**Screening single layers by effective electron mass**

The task is to find which of 12 single layers has an effective electron mass of 0.394 mₑ, to within 0.020 mₑ. We work through the candidates one by one. The calculations use PBEsol in FLEUR. Before these calculations, the structures had been relaxed with a different method, r2SCAN. The following table gives the band gap of every candidate, taken from earlier calculations.

```
candidate	band gap (eV)
BaIn2Te4	0.6
MgI2	3.6
BaBi2Te4	1.0
Ga2TeSe	1.2
PbI2	2.4
CdI2	2.4
BN	4.6
ScGeBiSe4	1.0
GaN	2.3
BaSb2Te4	0.7
CaI2	3.8
In2TeSe	1.1
```

The choice was guided by earlier results for single layers. In that group, those with a larger band gap mostly have a larger effective electron mass. We start with BaIn2Te4. The result is 0.308 mₑ. The value is too low, so the next crystal needs a larger band gap. We try In2TeSe (1.1 eV) and get 0.170 mₑ. With In2TeSe, we got further from the target. This does not fit the rule of thumb. The band gap is only part of the story. The search continues. Since the result is too low, we look for a larger band gap. GaN has 2.3 eV. Its result is 0.241 mₑ. Since the result is too low, we look for a larger band gap. CaI2 has 3.8 eV. Its result is 0.641 mₑ. The result is above the target. The next candidate should have a smaller band gap. We choose PbI2, at 2.4 eV. It gives 0.266 mₑ. That value is too low. We move to a larger band gap and take MgI2, whose band gap is 3.6 eV. The result is 0.393 mₑ. This is within the tolerance of the target. So this is the crystal we were looking for.